Which strain along [100] under uniaxial stress gives Al5As3P2 (I-4m2) a mean nearest-neighbour distance of 2.4270 Å, within 0.0008 Å? To find out, we ran PBEsol calculations in SIESTA at several settings. The available settings for this search are -2, -1, 0, +1 and +2 %, so the answer has to be taken from these alone.

Starting at -1 %, we obtain 2.4175 Å. With the value too low, the choice of the next setting follows from the fact that stretching a crystal usually moves its atoms apart. Accordingly, +1 % is tried next, and it yields 2.4254 Å. Since the result is closer but still short of the target, we continue to +2 %, which yields 2.4274 Å. This is within the tolerance of the target, so the search ends here.

The runs are gathered below in the order they were performed.

\begin{tabular}{lr}
\hline
strain (\%) & mean nearest-neighbour distance (Å) \\
\hline
-1 & 2.4175 \\
1 & 2.4254 \\
2 & 2.4274 \\
\hline
\end{tabular}